Selecting from crystals of space group Cm that contain phosphorus a crystal with a wanted shear modulus

Task: search 10 crystals of space group Cm that contain phosphorus for a shear modulus of 27.35 GPa within 0.40 GPa, running MACE-MPA-0 in MACE for one candidate at a time.

From earlier calculations, the candidates have the following values of formation energy.

| candidate | formation energy (eV/atom) |
|---|---|
| In3SbAsP | -0.185 |
| Ga5As4P | -0.367 |
| Al8In2Sb2As3P5 | -0.402 |
| Al2Ga2SbAs2P | -0.345 |
| Ga2In4As3P3 | -0.270 |
| AlGa2In3P6 | -0.341 |
| YAl3P2N2 | -0.959 |
| Al2Ga2PN3 | -0.640 |
| Ga4SbAsP2 | -0.301 |
| Al8In2SbAs4P5 | -0.439 |

Use the trend found earlier for crystals of space group Cm that contain phosphorus: a higher formation energy mostly means a lower shear modulus. The first candidate is Al2Ga2SbAs2P, with a shear modulus of 31.87 GPa. Since the value is too high, Ga4SbAsP2 follows, its formation energy being higher at -0.301 eV/atom. It yields 32.43 GPa. The result for Ga4SbAsP2 moved away from the target, against the rule of thumb, so formation energy is not all that counts. The search goes on. Since the value is too high, In3SbAsP follows, its formation energy being higher at -0.185 eV/atom. It yields 20.03 GPa. A straight line through the last two results puts the target at a formation energy of about -0.253 eV/atom. Of the crystals left, Ga2In4As3P3 comes nearest (-0.270 eV/atom), and it gives 27.23 GPa. This is the crystal sought, found after four runs.